Strain along [001] under uniaxial stress needed for a given uniaxial stress in CdSe (zinc blende)

Which strain along [001] under uniaxial stress gives CdSe (zinc blende) a uniaxial stress of 0.4 GPa, to within 0.1 GPa? PET-OMat-S runs in UPET settle this. Only the settings -3, -1.5, +1.5 and +3 % are available for runs.

Starting at -1.5 %, the result is -0.3 GPa. So far the value is too low, and more stretching needs more tensile stress. Hence the next run uses +3 %. Result: 0.9 GPa. A straight line through the last two runs reaches the target at about +1.1 %. The nearest available setting is +1.5 %, which gives 0.4 GPa. This lies within the tolerance of the target, so no further run is needed. Total: three runs.